At which biaxial strain in the (0001) plane does TiAsCl (P3m1) attain a minimum direct gap of 0.91 eV, within 0.01 eV? The question was addressed by a series of PBE+D3(BJ) calculations in VASP 6.6.1. Of all conceivable settings, runs are possible only at 0, +1, +2 and +3 %.

At +3 %, the first calculation yielded 0.96 eV.

A value that was too high was obtained with the first run, which used an extreme setting. Settings on one side only are left to be tried. +1 % was run next and yielded 0.91 eV. The required value of 0.91 eV is reproduced within the tolerance. No further settings were tried.